The task is to find, among 13 crystals that contain platinum, a crystal with a Fermi velocity of 2.27 ×10⁵ m/s, within 0.20 ×10⁵ m/s. Candidates are calculated one after another with PBEsol in VASP. Values of the volume per atom from earlier calculations are available for all candidates and are listed below.

```
candidate         volume per atom (Å³)
YZnPt (I4mm)                      18.6
FePt2Mo (P4/mmm)                  14.2
TiAgPt2 (P4/mmm)                  15.3
AlCoPt2 (R3m)                     13.6
Zr2NiPt (P4/mmm)                  17.1
TaPt (Pmma)                       15.9
CoNiPt2 (P2/m)                    13.0
CoNi2Pt (Pmm2)                    11.8
CoCu2Pt (R3m)                     12.3
PdPtPbSb (P3m1)                   21.0
Fe3Pt (P4/mmm)                    12.4
NiPtSiGe (Pmm2)                   13.7
CoPtSiGe (P4mm)                   13.4
```

The choice is guided by earlier results for crystals that contain platinum, which show that those with a larger volume per atom mostly have a higher Fermi velocity. For NiPtSiGe, taken first, the result is 6.40 ×10⁵ m/s. Since the value lies above the target, CoNi2Pt follows, with its smaller volume per atom of 11.8 Å³. It yields 2.17 ×10⁵ m/s. This agrees with the target of 2.27 ×10⁵ m/s within the tolerance, which identifies the crystal sought after two runs.